Problem: at which strain along [110] under uniaxial stress does the density of TiSnPb2O6 (P4mm) reach 7.812 g/cm³, within 0.005 g/cm³? Calculations with rVV10 in VASP answer this. Results can be obtained for -2, -1, 0 and +1 %, and for no other settings.

To begin, 0 % is tried, giving 7.765 g/cm³.

One run cannot tell which way raises the value, so the next is at −1 %. It gives 7.735 g/cm³.

By a linear estimate from the last two runs, the target lies near +1.6 %. The closest setting available, +1 %, gives 7.814 g/cm³.

Here the result meets the target of 7.812 g/cm³ within the tolerance, and the search is finished.